For LaTiAlSnO6 (F-43m), we search for the strain along [001] under uniaxial stress that gives a mean nearest-neighbour distance of 2.0481 Å within 0.0010 Å, using PBEsol in GPAW 26.7.0. A run is possible at -3.6, -2.4, -1.2 and 0 %, and at no setting in between or beyond.

We start at 0 % and obtain 2.0653 Å.
The value so far is too high. Since stretching a crystal usually moves its atoms apart, the search moves to -2.4 %, which gives 2.0478 Å.
The result is close enough to the target, and no further run is needed.